The question is which of 10 crystals that contain scandium reaches a band gap of 0.63 eV, give or take 0.08 eV. Each candidate gets its own PBE+rVV10L calculation in VASP 6.6.1. Before any of this, the crystal structures were relaxed using PBE.

Here's the mean atomic mass of each candidate, which we already know:

| candidate | mean atomic mass (u) |
|---|---|
| Sc2PBr3 (P4/mmm) | 60.10 |
| ScSb (rock salt) | 83.36 |
| Sc2PBrCl2 (P4/mmm) | 45.28 |
| ScCo2 (cubic Laves) | 54.27 |
| Y6ScInN8 (P2/m) | 50.33 |
| ScAlGa2N4 (R3m) | 33.43 |
| ScNbO4 (Cmmm) | 33.64 |
| ScIr2 (cubic Laves) | 143.13 |
| Sc2Al3InN6 (Amm2) | 30.81 |
| ScGa3O6 (R3) | 35.01 |

Looking at earlier results for crystals that contain scandium, we see that a higher mean atomic mass usually comes with a smaller band gap. That tells us where to look.

1. We begin with ScIr2 and get a band gap of 0.00 eV.
2. Too low. Next is Sc2PBr3, whose mean atomic mass is lower at 60.10 u, and it gives 0.00 eV.
3. Since the result is below the target, we pick Sc2PBrCl2 with its lower mean atomic mass of 45.28 u. That gives 0.00 eV.
4. This is too low. A crystal with a lower mean atomic mass is next. This is Sc2Al3InN6, with a mean atomic mass of 30.81 u. It gives 0.60 eV.

That matches the target of 0.63 eV within the tolerance, so this crystal is the one we wanted.